Target volume per atom of Ag2I3 (R-3c) and the pressure that yields it

Calculations with PBE in VASP determine at which pressure the volume per atom of Ag2I3 (R-3c) comes to 30.8 Å³ within 0.3 Å³. The available settings are limited to 0, 2, 4 and 8 GPa.

At 4 GPa, the first calculation yields 29.5 Å³. So far the result is too low. From physics, pressure lowers the volume per atom. This points to 2 GPa, and the run gives 31.0 Å³. This lies within the tolerance of the target, and the search ends here. By interpolation, the value would equal 30.8 Å³ at approximately 2.27 GPa.